**Picking from films with (010) faces the crystal closest to a target density of states near the Fermi level**

Question: which of 12 films with (010) faces has a density of states near the Fermi level of 0.65 states/eV per atom, within 0.03 states/eV per atom? We calculate the density of states near the Fermi level with PBE in Quantum ESPRESSO 7.5, one candidate at a time. Earlier calculations give the mean nearest-neighbour distance for each candidate, as follows.

```
candidate	crystal structure	film	mean nearest-neighbour distance (Å)
HfTiC2(010)	Pmmn	9.1 Å	2.1895
TiRuO4(010)	Cmmm	10.0 Å	1.9236
In2Ir(010)	Fddd	5.0 Å	2.6757
TiSiGe(010)	Imm2	7.0 Å	2.6553
HfMo(010)	Cmmm	7.4 Å	2.7577
FeCo(010)	Cmmm	4.0 Å	2.3918
Ni2SiGe(010)	Pmc2_1	5.7 Å	2.2832
ZrNiSi2(010)	Pmn2_1	11.4 Å	2.4417
CoNiSiGe(010)	Pmc2_1	17.8 Å	2.2952
LiBC5(010)	Amm2	3.8 Å	1.4558
Ti2Al3Cu(010)	Cm	7.7 Å	2.6250
W4Mo(010)	Fmmm	9.0 Å	2.6894
```

Earlier results on films with (010) faces link the two properties. Where the mean nearest-neighbour distance is larger, the density of states near the Fermi level is mostly higher as well, and this guides which candidate to try. The first run, for Ti2Al3Cu(010), gives 0.99 states/eV per atom. Too high. So next a crystal with a smaller mean nearest-neighbour distance: Ni2SiGe(010), whose mean nearest-neighbour distance is 2.2832 Å. It gives 0.64 states/eV per atom. This crystal meets the condition, and the search ends here.